Which of the crystals of three elements meets a target formation energy?

Which of 16 crystals of three elements has a formation energy of −1.73 eV/atom, within 0.10 eV/atom? To answer this, the formation energy is calculated candidate by candidate at the r2SCAN level using VASP 6.6.1.

The table below gives the mean nearest-neighbour distance of each candidate, taken from previous calculations.

```
candidate,structure,mean nearest-neighbour distance (Å)
CuPd2Sn,Heusler,2.72
Al6Cu5Ir,Pmmm,2.55
Al2AsP,Pmc2_1,2.39
CsVBr3,P6_3/mmc,2.88
ZrSiSe,P4/nmm,2.70
InCuTe2,R3m,2.64
GaIn4As5,R3m,2.59
PdPtSi,I-4m2,2.47
InNiBi,half-Heusler,2.76
Ca3As2O8,R-3m,1.83
RbIn6Au4,P-6m2,2.94
Na3SbO4,I-43m,2.10
ScAlO3,R-3c,1.91
Sc3InO6,Pm,2.06
Nb5CN4,R-3m,2.20
SiGe4Sn3,P3m1,2.55
```

Earlier results for crystals of three elements indicate that those with a larger mean nearest-neighbour distance mostly also have a higher formation energy, and this trend guides the choice of candidates. The first candidate, InNiBi, gives a formation energy of −0.04 eV/atom. With the value too high, a smaller mean nearest-neighbour distance is sought, and Nb5CN4 (2.20 Å) is selected. It returns −1.08 eV/atom. The last two results, joined by a straight line, point to a mean nearest-neighbour distance of about 1.85 Å. Among the candidates left, Ca3As2O8 is nearest, with 1.83 Å, and gives −2.50 eV/atom. Joining the two most recent results with a straight line indicates a mean nearest-neighbour distance of roughly 2.03 Å. Sc3InO6, at 2.06 Å, is the closest remaining choice and returns −3.23 eV/atom. With Sc3InO6, the result diverges from the target despite the rule of thumb, suggesting that factors other than the mean nearest-neighbour distance also play a role. The search goes on. With the value too low, a larger mean nearest-neighbour distance is sought, and Na3SbO4 (2.10 Å) is selected. It returns −1.67 eV/atom. This crystal thus satisfies the target, and the search ends after five runs in total.